Which of the crystals that contain tin has the wanted minimum direct gap

rSCAN calculations in GPAW are run one candidate at a time to find which of 9 crystals that contain tin has a minimum direct gap of 4.29 eV, within 0.10 eV. All calculations start from structures relaxed with r2SCAN.

Known values of mean atomic mass for all candidates are as follows.

```
candidate,structure,mean atomic mass (u)
SnPb3Te4,P4/mmm,156.34
Si3SnO8,Fmm2,27.58
Si5Sn,P3m1,43.19
ZnCuAgSnS4,I-4,60.47
Si2GeSnO8,Imm2,31.29
Sn3TeSeS,P3m1,99.13
Cu2ZnSnS4,I-4,54.93
ZrHfSn2O6,P4mm,60.31
CsSnI2Br,Pmmm,117.06
```

Earlier results for crystals that contain tin show that those with a higher mean atomic mass mostly have a smaller minimum direct gap, and this guides the choice.

For the first candidate, ZnCuAgSnS4, the result is 0.32 eV.

Since the result is too low, Si3SnO8 is chosen for its lower mean atomic mass (27.58 u). It gives 4.25 eV.

With the target of 4.29 eV met within the tolerance, this crystal is the one that was looked for.